**Pressure as a means of setting the lattice parameter b of TiCrCN (Cm)**

The aim is to determine the pressure for which TiCrCN (Cm) attains a lattice parameter b of 2.9851 Å, within a tolerance of 0.0007 Å. The calculations are carried out in VASP 6.6.1 with PBEsol. Calculations are available only at the following settings: 0, 1.5, 3 and 4.5 GPa.

The initial setting is 0 GPa, and the corresponding result is 2.9912 Å. So far the result is too high. It is known that pressure usually shortens the lattice parameters. The search therefore moves to 1.5 GPa, which yields 2.9855 Å. This lies within the tolerance around the target of 2.9851 Å, and the search ends after two runs.